# A hunt through films that contain arsenic for a given band gap

The task: find, among 8 films that contain arsenic, a crystal whose band gap comes within 0.060 eV of 2.905 eV. CP2K computes one candidate after the other with PBE+D3. From earlier calculations, the mean nearest-neighbour distance of each candidate is known. The values are as follows.

| candidate | crystal structure | film | mean nearest-neighbour distance (Å) |
|---|---|---|---|
| BAsO4(100) | I-4 | 9.0 Å | 1.522 |
| Cd2As2O7(110) | C2/m | 16.7 Å | 1.815 |
| GaIn2Sb2As(010) | Imm2 | 6.7 Å | 2.697 |
| GaInAsN(11-20) | – | 8 Å, As at the surface | 2.102 |
| Ga2AsN(11-20) | R3m | 7.3 Å | 2.067 |
| Ga2In2SbAsN2(11-20) | – | 8 Å, Sb at the surface | 2.123 |
| Ga2In2AsPN2(11-20) | – | 8 Å, P at the surface | 2.089 |
| In3Sb2As(010) | Imm2 | 13.8 Å | 2.737 |

The search draws on a trend in earlier results for films that contain arsenic. Those with a larger mean nearest-neighbour distance mostly show a smaller band gap.

First up is Ga2In2AsPN2(11-20), yielding 0.595 eV. To raise the value, we try BAsO4(100), with a mean nearest-neighbour distance of 1.522 Å, which is smaller. It returns 2.938 eV. This crystal fits the target, and the search finishes after two runs.